The share of Ge replaced by Sn at which GeS2 (I-42d) attains an electronic permittivity of 6.047, within 0.010, is sought through calculations with PBEsol in the unnamed code. The runs are restricted to 0, 25, 50, 75 and 100 %.

At 0 % the result is 6.130. The next run uses 50 % and gives 6.054. It lies on the only remaining side, because the first run, at an extreme setting, was too high. As this lies within the tolerance, no further runs are needed. The search took two runs.